# A crystal with a given Young's modulus among crystals of four elements

This section looks for a Young's modulus of 118.85 GPa among 10 crystals of four elements, with a tolerance of 6.00 GPa. Calculations use SevenNet-l3i5+D3(BJ) in SevenNet 0.13.0 and are done one by one. For each candidate, the formation energy from earlier calculations is shown in the table.

```
candidate    structure  formation energy (eV/atom)
ZnGaTlO4           R3m                      −1.358
Ga5SbAs2P2        Imm2                      −0.282
BiSb3Te2Se4         Pm                      −0.239
BaSrZr2O6         Pmm2                      −3.297
W3MoTe2Se6          Pm                      −0.476
TiSn2Se3S3        P3m1                      −0.694
Al4Te2SeS         P3m1                      −0.479
Ba2TaAlO6       P4/mmm                      −3.036
TiZn2PbO6           R3                      −1.731
LuYTa2O8            C2                      −3.321
```

Earlier results for crystals of four elements show that those with a higher formation energy mostly have a lower Young's modulus. This guides the choice. A first calculation on BaSrZr2O6 gives 198.39 GPa. This is too high. A crystal with a higher formation energy is next: TiZn2PbO6, with −1.731 eV/atom. It gives 152.57 GPa. A linear estimate from the last two results gives a formation energy of about −0.579 eV/atom. The closest remaining candidate is Al4Te2SeS (−0.479 eV/atom), which gives 28.68 GPa. A straight line through the last two results puts the target at a formation energy of about −1.390 eV/atom. Of those left, ZnGaTlO4 is nearest, with −1.358 eV/atom. It gives 115.96 GPa. This is the crystal sought. The search ends after four runs.